Here the question is at which pressure the band gap of MgCu2F12 (P-4m2) comes to 0.294 eV (within 0.004 eV). Calculations with rev-vdW-DF2 in Quantum ESPRESSO provide the answer. Runs are available at 0, 0.5, 1 and 2 GPa and at no other settings.

At 1 GPa, the starting point, the result is 0.275 eV. Since the result is too low and one run alone does not show the direction, a second run followed at 2 GPa. It yields 0.229 eV. From a straight line through the last pair of results, the target should be reached near 0.59 GPa. The nearest setting available to us is 0.5 GPa, and it yields 0.292 eV. This is within the tolerance of the target value, so the search ends here after three runs.